Calculations with r2SCAN in the unnamed plane-wave code, done for one candidate at a time, are used to find which of 11 crystals of 5 elements has a maximum zone-centre phonon frequency without LO shift of 409.56 cm⁻¹, within 40.00 cm⁻¹. Known values of mean nearest-neighbour distance, from earlier calculations, are collected in the table below for all candidates.

| candidate | structure | mean nearest-neighbour distance (Å) |
|---|---|---|
| Li2MgSiSe3S | Cm | 2.3080 |
| BaHfTiSnO6 | F-43m | 2.1601 |
| CaMg2ZnCd2S6 | Cm | 2.4480 |
| Sr2CaGa3Ge3H3 | R3 | 2.0972 |
| Ca3LiMgB3N6 | R-3m | 1.7202 |
| ZnCuAgGeS4 | I-4 | 2.3036 |
| LuScAlBiO6 | R3 | 2.0227 |
| ZnAg2SiSe2S2 | C2 | 2.3039 |
| ScGaSiGeO7 | P1 | 1.7412 |
| CaCu2SnSe3S | Cm | 2.4310 |
| CsBe2BO3F2 | R32 | 1.6207 |

Among crystals of 5 elements, a larger mean nearest-neighbour distance has mostly gone with a lower maximum zone-centre phonon frequency without LO shift in earlier results, and the search uses this as a guide.

The search begins with CsBe2BO3F2, which gives 1297.61 cm⁻¹. For BaHfTiSnO6, chosen for its larger mean nearest-neighbour distance of 2.1601 Å after a result that was too high, the calculation gives 815.65 cm⁻¹. Too high. Moving to a larger mean nearest-neighbour distance, the next choice is CaCu2SnSe3S (2.4310 Å), which yields 329.31 cm⁻¹. This is too low, so a crystal with a smaller mean nearest-neighbour distance comes next: Li2MgSiSe3S, whose mean nearest-neighbour distance is 2.3080 Å. It gives 489.80 cm⁻¹. Search outcome: the results so far and the rule guiding the search indicate that the wanted crystal should have a mean nearest-neighbour distance between 2.3080 Å and 2.4310 Å. None of the untried candidates falls in that range. The closest value found was that of Li2MgSiSe3S, at 489.80 cm⁻¹, after four runs.